**Targeting a prescribed volume per atom of MnCuB8 (C2/m) via the pressure**

Calculations with PET-OMat-S (UPET) are used to find the pressure that brings the volume per atom of MnCuB8 (C2/m) to 7.591 Å³, within 0.010 Å³. Calculations are available only at the following settings: 0, 1.5, 3 and 6 GPa.

The first setting, 0 GPa, yields 7.806 Å³. The current value is too high. Since pressure lowers the volume per atom, the next run uses 1.5 GPa and gives 7.749 Å³. The linear estimate is 5.7 GPa. The nearest setting, 6 GPa, is calculated next and gives 7.592 Å³. With 7.592 Å³ at 6 GPa, the search ends after three runs.